At which strain along [110] under uniaxial stress does the minimum direct gap of Si5Ge3 (P-43m) come to 0.147 eV, within 0.010 eV? This was determined from PBEsol calculations in GPAW. Only a fixed set of settings can be used for the runs, namely -2.25, -1.5, -0.75 and 0 %.

The initial run was done at 0 % and yields 0.387 eV. The first run was made at an extreme of the available settings, and its result was too high. Only settings on one side therefore remain, so −0.75 % was tried next. This gave 0.312 eV.

A linear estimate from the last two runs puts the target at about −2.40 %. The closest setting available, −2.25 %, was used and gives 0.151 eV. With this, the tolerance is satisfied and the search was stopped.